Calculations with PBE, performed in CP2K, were used to establish at which strain along [11-20] under uniaxial stress the minimum direct gap of Mg5Zn2O7 (R-3m) came to 2.777 eV within a tolerance of 0.010 eV. The crystal structures had been relaxed beforehand with PBEsol. The calculations were restricted to 0, +1.5, +3 and +4.5 %, and no other settings were available.

At +1.5 %, the initial calculation yielded 2.938 eV. Being too high, the result called for a second run, since one run alone did not indicate the direction. At +3 %, the value was 2.856 eV. A linear estimate put the target at approximately +4.4 %. The closest setting that could be used was +4.5 %, where the result was 2.777 eV. This value satisfied the tolerance set for the target, and the search finished after three runs in total.